Among 12 crystals of space group Pm, the aim is to find one with a volume per atom of 12.09 Å³, within 0.40 Å³. The volume per atom is calculated with PBEsol in VASP 6.6.1, one candidate at a time.

For each candidate the mean atomic mass is known in advance, as listed below.

\begin{tabular}{lr}
\hline
candidate & mean atomic mass (u) \\
\hline
TaPSe2O2 & 66.98 \\
GdYH2O4 & 39.02 \\
YSc4Al2InN8 & 34.35 \\
Ni2Cu3AgSn2 & 81.66 \\
GaSbTe2S & 95.75 \\
Fe6Ni2As3P & 59.02 \\
CdCu3O4 & 45.88 \\
MnFe3NiPd & 64.60 \\
AlGaInP3 & 50.74 \\
Ga2InBN4 & 40.14 \\
YScIn2N4 & 52.44 \\
Co3Pd3Si2Ge & 69.43 \\
\hline
\end{tabular}

The choice among candidates rests on a trend seen earlier for crystals of space group Pm. There, a larger volume per atom mostly accompanies a higher mean atomic mass.

The first candidate is GaSbTe2S. Its volume per atom comes out as 28.22 Å³.

This result is too high. A crystal with a lower mean atomic mass is taken next. This is Ga2InBN4, with a mean atomic mass of 40.14 u, and it gives 10.82 Å³.

The last two results define a straight line that meets the target at a mean atomic mass near 44.20 u. The candidate CdCu3O4, with 45.88 u, comes closest. The calculation gives 11.87 Å³.

With this result the sought crystal is found. The search is complete.